Task: find the biaxial strain in the (0001) plane at which the mean nearest-neighbour distance of Bi6TeSe5 (P3m1) reaches 2.9605 Å, within 0.0007 Å. Each trial is a PET-OMat-S+D3(BJ) calculation in UPET. For this exercise, the available settings are limited to -1, 0, +1 and +2 %.

We start at +2 % and obtain 2.9752 Å. So far the result is too high, and it is known that stretching a crystal usually moves its atoms apart. The search therefore continues with 0 % and obtains 2.9649 Å. Next, a linear estimate from the last two runs gives about -0.9 %, so the run is made at -1 %. It gives 2.9607 Å. Since this is within the tolerance, no further runs are needed. In total the search took three runs.

For reference, here are the runs just described, listed in the order in which they were done.

```
strain (%)  mean nearest-neighbour distance (Å)
2                                        2.9752
0                                        2.9649
-1                                       2.9607
```